**Finding the biaxial strain in the (001) plane at which MgSiO3 (Cmcm) reaches a given band gap**

We want to find the biaxial strain in the (001) plane that brings the band gap of MgSiO3 (Cmcm) to 5.03 eV, with a tolerance of 0.02 eV, using PBEsol calculations in GPAW 26.7.0. In this exercise the calculations can be carried out only at the settings -3, -2, -1 and 0 %, so the answer must be chosen from among these values.

We begin at 0 % and obtain 4.86 eV.

The first run sat at the very edge of the available settings, and its value came out too low. That leaves only one direction in which to move, so the next run uses -1 %. The result is 5.03 eV. That is close enough to 5.03 eV to meet the tolerance, and the search is therefore finished.